Finding the uniaxial strain along x that gives Ru (hcp) a chosen shortest interatomic distance

At which uniaxial strain along x does the shortest interatomic distance of Ru (hcp) reach 2.636 Å, within 0.001 Å? We answer this with r2SCAN calculations in the unnamed code. The calculations cover only the settings -3, -2.5, -2, -1.5, -1, -0.5 and 0 %.

At 0 %, the starting point, the calculation yields 2.642 Å. So far the value is too high. Given that stretching a crystal usually moves its atoms apart, the search turns to -0.5 %, where the calculation yields 2.639 Å. From a linear estimate through the last two points, the target lies at about -1.00 %. At -1 %, the closest available setting, the calculation gives 2.636 Å. This meets the target 2.636 Å within the tolerance and ends the search after three runs.